Tuning the volume per atom of ScBiO3 (R3c) by biaxial strain in the (0001) plane

For ScBiO3 (R3c), I need the biaxial strain in the (0001) plane that brings the volume per atom to 13.491 Å³, within 0.010 Å³. The runs use PET-MAD-S 1.6 in UPET. My choice is limited to -1.5, -1, -0.5 and 0 %.

First run, at -1.5 %: 13.424 Å³. I need to correct a value that is too low. Given that stretching a crystal usually gives it more volume, the setting to try is -0.5 %. It yields 13.570 Å³. A straight line through the last two runs reaches the target at about -1.04 %. The nearest setting available is -1 %, which gives 13.495 Å³. That is within the tolerance, so I stop here.